Using PBEsol in FLEUR MaX-R8.1, we calculate the band gap of 11 crystals of space group R-3m that contain chlorine one at a time until one reaches 3.1 eV, within 0.2 eV. The geometries were taken from an earlier relaxation with PBE.

The following table gives the mean atomic mass, already available for all candidates.

```json
[
  {"candidate": "Cu2ICl", "mean atomic mass (u)": 72.4},
  {"candidate": "Ag2ICl", "mean atomic mass (u)": 94.5},
  {"candidate": "K2ICl", "mean atomic mass (u)": 60.1},
  {"candidate": "Na2BrCl", "mean atomic mass (u)": 40.3},
  {"candidate": "Mn2NCl", "mean atomic mass (u)": 39.8},
  {"candidate": "Li4BrCl3", "mean atomic mass (u)": 26.8},
  {"candidate": "Cd2BiCl", "mean atomic mass (u)": 117.3},
  {"candidate": "CuAg3Br2Cl2", "mean atomic mass (u)": 77.2},
  {"candidate": "Na2ICl", "mean atomic mass (u)": 52.1},
  {"candidate": "Cd2AsCl", "mean atomic mass (u)": 83.8},
  {"candidate": "Li2ICl", "mean atomic mass (u)": 44.1}
]
```

Earlier results give a useful pointer here: among crystals of space group R-3m that contain chlorine, those with a higher mean atomic mass tend, in most cases, to have a smaller band gap.

A first calculation on Cu2ICl yields 0.0 eV.

As the value is too low, the next candidate should have a lower mean atomic mass. For Li4BrCl3, with 26.8 u, the calculation gives 4.9 eV.

Fitting a straight line to the last two results places the target at a mean atomic mass of about 43.6 u. Among those left, Li2ICl with 44.1 u comes closest, and the calculation returns 3.2 eV.

This crystal is therefore the one being looked for, and the search stops.